The aim of this numerical experiment is to find, among 10 crystals that contain yttrium, one whose bulk modulus is 123.1 GPa within 4.0 GPa. The bulk modulus is calculated with PBE in Quantum ESPRESSO, one candidate at a time. For each candidate, the volume per atom is already known from previous calculations, as the table shows.

\begin{tabular}{lr}
\hline
candidate & volume per atom (Å³) \\
\hline
YAl3N4 (Cmmm) & 10.167 \\
YGa3N4 (Pm-3m) & 11.463 \\
YSc2N3 (I4/mmm) & 12.673 \\
YCu (CsCl type) & 20.959 \\
YS (rock salt) & 21.142 \\
Y2O3 (P-3m1) & 13.762 \\
Y4PN3 (Pm-3m) & 16.936 \\
Y4PSe3 (Pm-3m) & 23.597 \\
Y4PTe3 (Pm-3m) & 27.652 \\
Y4PS3 (Pm-3m) & 21.497 \\
\hline
\end{tabular}

Since earlier results for crystals that contain yttrium show a lower bulk modulus mostly accompanying a larger volume per atom, this relation serves as a guide in the search.

The search starts with YGa3N4, whose bulk modulus is calculated to be 165.9 GPa.

The result is above the target, so we continue with Y2O3, a candidate with a larger volume per atom (13.762 Å³), and obtain 140.4 GPa.

The straight line through the last two results hits the target near 15.322 Å³ in volume per atom. Of the crystals left, Y4PN3 is nearest, with 16.936 Å³. It comes out at 125.7 GPa.

That agrees with the target of 123.1 GPa closely enough, so this is the crystal in question, and the search stops.